## Among crystals of space group P4/mmm that contain nickel: which crystal has the minimum optical phonon frequency we need

The task: among 10 crystals of space group P4/mmm that contain nickel, find one whose minimum optical phonon frequency is 194.06 cm⁻¹, within 5.00 cm⁻¹. We run PBEsol in VASP 6.6.1 for one crystal at a time.

Earlier calculations give the volume per atom of each candidate. Here they are.

| candidate | volume per atom (Å³) |
|---|---|
| NiRuSi4 | 13.9 |
| NiIr3 | 13.2 |
| Mn2CoNi | 11.5 |
| In4NiCu | 19.7 |
| In4NiAu | 21.1 |
| Ti2NiRh | 13.7 |
| In4NiAg | 21.2 |
| CoNi | 10.4 |
| Ni4Cu5Pt | 11.3 |
| MnFeNi2 | 10.7 |

Earlier results give us a rule of thumb for crystals of space group P4/mmm that contain nickel. When the volume per atom is larger, the minimum optical phonon frequency is mostly lower. This guides which candidate we try.

First up is In4NiAu, with a minimum optical phonon frequency of 74.94 cm⁻¹. We are below the target. So we look for a smaller volume per atom. NiIr3, at 13.2 Å³, gives 108.43 cm⁻¹. This is too low, so we go to a crystal with a smaller volume per atom. That is CoNi, with 10.4 Å³. Its result is 202.66 cm⁻¹. A linear estimate through the last two points gives a volume per atom of about 10.7 Å³. Among the remaining crystals, MnFeNi2 is nearest (10.7 Å³). We get 209.80 cm⁻¹. For MnFeNi2, the value went the wrong way. The rule of thumb did not hold here. The volume per atom is only part of the story, so we continue. We are above the target. So we look for a larger volume per atom. Mn2CoNi, at 11.5 Å³, gives 195.62 cm⁻¹. This is the crystal we were looking for.